The task is to find which of 17 crystals that contain copper has a Young's modulus of 176 GPa, within 4 GPa. We shall calculate the Young's modulus with EAM in LAMMPS 22 Jul 2025, taking one candidate after another. The table below lists the mean nearest-neighbour distance of each candidate, taken from earlier calculations.

```
candidate	structure	mean nearest-neighbour distance (Å)
CoCuAg2	P4mm	2.619
Cu2Ag3	P4/nmm	2.709
Co3Ni3Cu2	P4mm	2.509
Co3Cu	C2/m	2.505
CoCu3	I4/mmm	2.544
TiCu4Pt	F-43m	2.519
ZrCu2Pd	P4/mmm	2.688
NiCu6Pt	P4/mmm	2.526
CoCu5	P-3m1	2.538
AlNiCu2Ag	Pm	2.596
Co3NiCu4	P4/mmm	2.516
Co5CuAg2	P3m1	2.550
TiAl4Cu	Amm2	2.784
Co9CuAg2	Pm	2.490
Fe6NiCu	P4/mmm	2.482
Co3NiCu	Imm2	2.490
Co2Cu4Ag	C2/m	2.530
```

We can use earlier results for crystals that contain copper here: those with a larger mean nearest-neighbour distance mostly have a lower Young's modulus, so this guides the choice.

Our first calculation is for Cu2Ag3, and it gives 81 GPa. That is too low, so we pick a crystal with a smaller mean nearest-neighbour distance: Co3NiCu, whose mean nearest-neighbour distance is 2.490 Å. It gives 177 GPa. That is close enough to the target of 176 GPa, so the search ends with this crystal.